This section looks for the biaxial strain in the (100) plane that gives BaSrHf2O6 (P4/mmm) a volume per atom of 13.808 Å³, allowing a tolerance of 0.040 Å³. The calculations were carried out with PBEsol in VASP. Because the available runs cover just -2, -1, 0, +1 and +2 %, the question can only be answered to the resolution of these settings.

The first run, at -2 %, gives 13.613 Å³. It is known that stretching a crystal usually gives it more volume. As the result up to this point was too low, this pointed towards 0 %, which gave 14.037 Å³. A linear estimate from the last two runs puts the target at roughly -1.1 %, so the next run was at -1 %, the closest setting available. It gives 13.822 Å³. This lies close enough to the target of 13.808 Å³, and the search was therefore stopped after three runs.